Finding the thickness of a film with (11-20) faces that gives MgGeN2 (P3m1) the minimum direct gap we want

The question here is simple: which thickness of a film with (11-20) faces gives MgGeN2 (P3m1) a minimum direct gap of 1.47 eV, to within 0.03 eV? We answer it step by step with r2SCAN calculations in the unnamed code. You cannot pick any setting you like, though. A run can be carried out at 6.4, 9.6, 12.8 and 16 Å only.

Starting at 12.8 Å, we obtain 1.06 eV.
We are below the target, and we cannot tell from one result which way to go. A run at 9.6 Å gives 1.19 eV.
That step was in the right direction but fell short, so we continue to 6.4 Å, which gives 1.46 eV.
At 6.4 Å the result is 1.46 eV, which meets the target of 1.47 eV. It took three runs.